The aim was to find, among 9 gallium-doped crystals, one whose maximum gap near the Fermi level is 0.35 eV to within 0.08 eV. I used PBEsol in VASP and calculated one candidate at a time. For each candidate, the change in volume per atom is already known from earlier calculations. I collect these values in the following table.

| candidate | crystal structure | defect | change in volume (%) |
|---|---|---|---|
| Pb5Se4S | R-3m | Ga-doped, cell of 30 atoms | -2.12 |
| SiC | Imm2 | Ga-doped, −3% biaxial strain in the (110) plane, cell of 32 atoms | 0.79 |
| SiGe5N8 | R-3m | Ga-doped, cell of 28 atoms | 0.72 |
| Si3Ge | C2/m | Ga-doped, cell of 32 atoms | 0.03 |
| Si5PbC6 | P3m1 | Ga-doped, cell of 36 atoms | 0.63 |
| Zr3Ge3N8 | C2 | Ga-doped, cell of 28 atoms | 0.84 |
| Zn4SeS3 | P-43m | Ga-doped, cell of 32 atoms | 1.31 |
| Si4GeSnN8 | P1 | Ga-doped, cell of 28 atoms | 1.79 |
| Al2In3As4P | R3m | Ga-doped, cell of 30 atoms | -0.01 |

For gallium-doped crystals, earlier results indicate that a larger change in volume per atom mostly goes with a larger maximum gap near the Fermi level, and I chose the candidates with this in mind.

A first run for Ga-doped SiC gives 0.72 eV. Too high, so I looked for a smaller change in volume per atom and took Ga-doped Si3Ge (0.03 %). The result is 0.33 eV. This crystal meets the target of 0.35 eV, and I ended the search here.